Finding a crystal with a wanted density of states near the Fermi level among films that contain platinum

Target: a density of states near the Fermi level of 0.881 states/eV per atom, within 0.020 states/eV per atom, among 14 films that contain platinum. Candidates are computed one by one using r2SCAN in the unnamed code. The table lists the mean nearest-neighbour distance of each candidate, taken from earlier calculations.

```
candidate	crystal structure	film	mean nearest-neighbour distance (Å)
GdPt3(111)	Cu3Au type	7.1 Å	2.869
Al2Pt(311)	antifluorite	7.1 Å	2.463
Sc2Pt3Si2(010)	Pbam	4.3 Å	2.516
NiPt3Si4(010)	P2_1/m	7.1 Å	2.305
PtSi(001)	Pnma	9.0 Å	2.394
SrPt2Si(11-20)	P6_222	4.1 Å	2.445
AlGa3Pt2(001)	–	8 Å, Al at the surface	2.550
Pt2Bi3Sb(0001)	R-3	11.9 Å	2.745
InPt3(311)	Cu3Au type	4.8 Å	2.634
NiPtSi2(010)	Pmc2_1	17.2 Å	2.315
Fe2Co3Pt(100)	–	8 Å, Pt at the surface	2.435
YGaPt2(10-10)	P6_3/mmc	11.3 Å	2.642
Pt2Si3(0001)	P6_3/mmc	18.1 Å	2.439
Hf2CuPt(110)	–	9 Å, Cu at the surface	2.704
```

Earlier results for films that contain platinum show that those with a larger mean nearest-neighbour distance mostly have a higher density of states near the Fermi level, which guides the choice. First up is NiPt3Si4(010): 0.335 states/eV per atom. Below the target, hence Hf2CuPt(110) next, whose mean nearest-neighbour distance of 2.704 Å is larger. Result: 0.890 states/eV per atom. This lies close enough to the target of 0.881 states/eV per atom, which makes this crystal the answer.